### The share of S replaced by Se that gives ZnCd4S5 (Cm) a chosen lattice parameter b

At which share of S replaced by Se does the lattice parameter b of ZnCd4S5 (Cm) come to 4.070 Å, within 0.008 Å? Calculations with Stillinger-Weber in LAMMPS 22 Jul 2025 answer this. Runs are possible at 0, 20, 60, 80 and 100 % only.

At 60 %, the first calculation gives 4.162 Å.
The value is too high, and a single run gives no direction, so the next run uses 20 %. It yields 4.103 Å.
The value moved toward the target without reaching it. A run further on, at 0 %, gives 4.075 Å.
The value falls within the tolerance of the target, which ends the search.